Calculations with optB88-vdW in CP2K are used to find which of 12 crystals that contain indium has a minimum direct gap of 3.21 eV to within 0.08 eV, treating one candidate at a time. The geometries were not optimized with the present method. They had been relaxed with PBEsol in advance. The following table lists the candidates with their previously known mean atomic mass.

```
candidate            mean atomic mass (u)
LiInO2 (P4_12_12)                   38.44
Al2InP3 (I-4m2)                     43.62
YIn2N3 (P-3m1)                      60.09
In2S3 (R-3c)                        65.16
Al5InP6 (P31m)                      36.30
Al5In3Sb4As2P2 (Cm)                 73.64
Al5InN6 (P31m)                      27.81
Ga2InBN4 (Pm)                       40.14
Sc3In5N8 (Cmm2)                     51.31
Al5InAs6 (P31m)                     58.27
Al5InSb6 (P31m)                     81.69
LiInCl2 (P4/mmm)                    48.16
```

In earlier results for crystals that contain indium, the mean atomic masses and minimum direct gaps mostly move in opposite directions: a higher mean atomic mass goes with a smaller minimum direct gap. The search draws on this.

For Al2InP3, the first candidate, the result is 1.93 eV.

Because the result lies below the target, the choice falls on a crystal with a lower mean atomic mass, namely Al5InP6 (36.30 u). The calculated value is 2.28 eV.

As the value is too low, a candidate with a lower mean atomic mass is selected, namely Al5InN6, with 27.81 u. Its result is 3.19 eV.

The crystal thus meets the target of 3.21 eV, and the search concludes.